**In2SbAs (P-4m2): biaxial strain in the (001) plane required for a given mean nearest-neighbour distance**

Question: at which biaxial strain in the (001) plane does the mean nearest-neighbour distance of In2SbAs (P-4m2) reach 2.749 Å, within 0.001 Å? Answered by calculations with PBE in VASP 6.6.1. Given: calculations can be carried out at 0, +1, +2 and +3 % and at no intermediate or further setting.

First run, at +3 %: 2.777 Å. The value so far is too high. Since stretching a crystal usually moves its atoms apart, the next setting is +1 %, on the side this indicates. It gives 2.758 Å. The last two runs, joined by a straight line, put the target near +0.1 %. Run at 0 %, the closest available: 2.749 Å. This is close enough to the target, and the search ends here after three runs.